Can one of 10 crystals of space group P3m1 reach a density of states near the Fermi level of 0.290 states/eV per atom? A match within 0.030 states/eV per atom counts. We test candidates one after another with PBE, run in the unnamed code. The atom positions and cell shapes come from an earlier relaxation with PBEsol.

One property is known from the start: the mean atomic mass. The table lists it for every candidate.

```
candidate	mean atomic mass (u)
Mn3Co2PtSb3	94
TiCo2Cu	57
NbCo2Cu	69
Mn3PtRu2Sb3	103
Mn3Cu2PtSb3	95
TaCo2Cu	91
Mn3Ni2PtSb3	94
Co2CuW	91
HfCo2Cu	90
Mn3Au2PtSb3	124
```

Earlier results give a useful hint, at least for crystals of space group P3m1. The mean atomic masses and densities of states near the Fermi level mostly move in opposite directions. So a candidate with a higher mean atomic mass likely has a lower density of states near the Fermi level.

The search begins with Mn3Cu2PtSb3. The calculation gives 0.392 states/eV per atom.

That is too high. So the next crystal should have a higher mean atomic mass. We pick Mn3PtRu2Sb3, with 103 u. It gives 0.660 states/eV per atom.

The result for Mn3PtRu2Sb3 moved away from the target, against the rule of thumb. So the mean atomic mass is not all that counts. The search goes on. To bring the value down, we need a higher mean atomic mass. Mn3Au2PtSb3 has 124 u and gives 0.307 states/eV per atom.

That matches the target of 0.290 states/eV per atom. The search ends here, after three runs.